Reaching a chosen minimum optical phonon frequency in TaB2 (P6/mmm) by adjusting the biaxial strain in the (0001) plane

Using SIESTA at the LDA level, we search for the biaxial strain in the (0001) plane that brings the minimum optical phonon frequency of TaB2 (P6/mmm) to 424 cm⁻¹ within 1 cm⁻¹. Runs are available at -0.75, 0, +0.75 and +1.5 % and at no intermediate values.

Initially, at 0 %, the value is 418 cm⁻¹. Below target after one run, the search continues at +1.5 %, with a result of 407 cm⁻¹. Following a straight line through the latest pair of runs points to roughly -0.82 %. The calculation at -0.75 % returns 424 cm⁻¹. The result agrees with the target of 424 cm⁻¹ within the tolerance, and the search is complete.